The ionisation energy of films that contain iodine: a targeted search

Aim of this experiment: find, among 8 films that contain iodine, one with an ionisation energy of 7.457 eV (tolerance 0.060 eV). Method: PBE0@PBE in GPAW, one candidate after the other. Structural relaxation was done beforehand, with PBE. The following table gives, for each candidate, the band gap as found in earlier calculations.

```
candidate	crystal structure	film	band gap (eV)
SrI2(001)	Pnma	4.3 Å	5.2
Tl3ICl2(11-20)	P-6m2	6.9 Å	4.0
KIO4(001)	I4_1/a	13.0 Å	5.3
TlI(110)	rock salt	15.1 Å	3.8
CsMgICl2(11-20)	–	7 Å, I at the surface	5.2
AgBiAsI(11-20)	P3m1	8.5 Å	1.7
KI(110)	CsCl type	15.4 Å	4.7
Cs2SnI6(111)	Fm-3m	13.9 Å	1.9
```

For films that contain iodine, earlier results indicate that the ionisation energy is mostly higher when the band gap is larger. The next candidate is chosen with this in mind.

For KIO4(001), the first candidate, the ionisation energy is 9.534 eV.

Too high. The next candidate should have a smaller band gap, so we take Cs2SnI6(111), whose band gap is 1.9 eV. Result: 6.807 eV.

That is too low, so a crystal with a larger band gap is next: TlI(110), with a band gap of 3.8 eV. It gives 6.255 eV.

Contrary to the rule of thumb, TlI(110) took us further from the target. The band gap evidently does not decide everything, and the search goes on. Since we are below the target, we move to a larger band gap. SrI2(001), at 5.2 eV, gives 7.497 eV.

This crystal is therefore the one we were looking for, and the search ends after four runs.